Target: a mean nearest-neighbour distance of 2.7507 Å for Pt (fcc), within 0.0010 Å. Setting: share of Pt replaced by Pd. Method: PBEsol in VASP 6.6.1. Calculations are available only at 0, 37.5, 50, 75 and 100 %.

A first run at 0 % yields 2.7693 Å.

The search began at an end of the available settings. That result exceeds the target. The next candidate is 37.5 %, on the only side left. It yields 2.7548 Å.

A straight line through the last two points meets the target near 48 %. We take 50 %, the nearest setting, which gives 2.7508 Å.

This value is close enough to 2.7507 Å. The search is complete after three runs.